Goal: an ionisation energy of 5.71 eV, within 0.07 eV, among 12 films that contain selenium. The ionisation energy comes from PBE calculations in GPAW 26.7.0, one candidate at a time. The structures used here come from earlier relaxations with r2SCAN. Earlier calculations provide the band gap for all candidates, listed here.

```
candidate        crystal structure    film  band gap (eV)
MgCd2Te2Se(010)                 Cm   6.7 Å          1.841
MgZn2Se3(010)                 Imm2  18.3 Å          1.934
SnSeS(110)                    Imma  10.6 Å          0.621
MgHgTeSe(11-20)                R3m   6.7 Å          1.464
SnPbTeSe(100)               P4/nmm   6.6 Å          0.334
Zn2TeSe(11-20)                 R3m   8.3 Å          1.752
MgSe(001)                rock salt  16.3 Å          1.908
ZnCdSe2(11-20)                P3m1  12.4 Å          1.487
PbSe(110)                rock salt   8.8 Å          1.101
SnSe(001)                rock salt   6.0 Å          0.956
Pb2SeS(11-20)                 R-3m   4.3 Å          1.613
MgCdSeS(11-20)                P3m1   8.3 Å          2.347
```

Among films that contain selenium, the band gap and the ionisation energy have mostly risen together in earlier results: where the band gap is larger, the ionisation energy is usually higher. The search uses this as a guide.

I start with SnSe(001), which gives 4.25 eV. That is too low, so the next candidate should have a larger band gap: MgCdSeS(11-20), with 2.347 eV. It gives 6.31 eV. A linear estimate from the last two results gives a band gap of about 1.942 eV. The closest remaining candidate is MgZn2Se3(010) (1.934 eV). Its result is 6.01 eV. A straight line through the last two results puts the target at a band gap of about 1.521 eV. Of those left, ZnCdSe2(11-20) comes nearest (1.487 eV). It gives 5.68 eV. That matches the target of 5.71 eV, and the search stops after four runs.